## Screening crystals of space group Fm-3m for a given band gap

A band gap of 0.621 eV, within 0.090 eV, is sought among 10 crystals of space group Fm-3m. Candidates are calculated one after another with PBE+D3(BJ) in Quantum ESPRESSO 7.5. The table lists the candidates with their mean nearest-neighbour distance. The values come from earlier calculations.

```
candidate  mean nearest-neighbour distance (Å)
Li3Bi                                   2.8222
KNaZn2F6                                2.1972
K3Bi                                    3.6640
LuAl2BiO6                               2.0071
Ba3Sb                                   3.7062
Na3Sb                                   3.1908
Cs3Bi                                   4.0119
Cs2TeCl6                                2.8277
Cs2TeBr6                                2.9885
Rb3Sb                                   3.7893
```

In crystals of space group Fm-3m, the mean nearest-neighbour distance and the band gap mostly move in opposite directions, as earlier results show. Those with a larger mean nearest-neighbour distance thus tend to have a smaller band gap. This guided the search.

The first candidate is Cs2TeCl6. Its band gap is 2.608 eV. This is too high. A crystal with a larger mean nearest-neighbour distance is next. This is Cs3Bi, with a mean nearest-neighbour distance of 4.0119 Å. It gives 0.408 eV. A linear estimate from the last two results gives a mean nearest-neighbour distance of about 3.8972 Å. The closest remaining crystal is Rb3Sb, at 3.7893 Å. Its result is 0.612 eV. At 0.612 eV, Rb3Sb meets the target of 0.621 eV. This took three runs in all.